A target transverse speed of sound among crystals that contain indium

Among 12 crystals that contain indium, I searched for one whose transverse speed of sound is 2.483 km/s to within 0.060 km/s. Each candidate was calculated separately with PBEsol in VASP. For each candidate, the mean nearest-neighbour distance from earlier calculations is as follows.

```
candidate	mean nearest-neighbour distance (Å)
InHO2 (Pmn2_1)	1.43
InTe (Pnnm)	2.86
In4SbAs3 (Pmm2)	2.66
AlInP2 (P3m1)	2.41
InAgS2 (I-42d)	2.49
In5Sb3P2 (R3m)	2.67
Al2GaInSb4 (R3m)	2.68
InCuSeS (Pmm2)	2.37
InC (rock salt)	2.38
Nb2GaInO8 (P2)	1.93
In2PBr (Pmn2_1)	2.63
Ga3In2As2P3 (R3m)	2.42
```

I guide the choice by a trend seen in earlier results for crystals that contain indium: those with a larger mean nearest-neighbour distance mostly have a lower transverse speed of sound.

I started with In2PBr and obtained 1.628 km/s.

To bring the value up, I picked InCuSeS, with a smaller mean nearest-neighbour distance (2.37 Å), and got 2.116 km/s.

The result is below the target. Next came Nb2GaInO8, with a smaller mean nearest-neighbour distance of 1.93 Å, which gave 3.348 km/s.

The search closes without a match. Judging by the guiding rule and what I have computed so far, the mean nearest-neighbour distance of the wanted crystal should be between 1.93 Å and 2.37 Å. Among the candidates I have not yet tried, none lies in this window. The nearest value I obtained was InCuSeS's, at 2.116 km/s.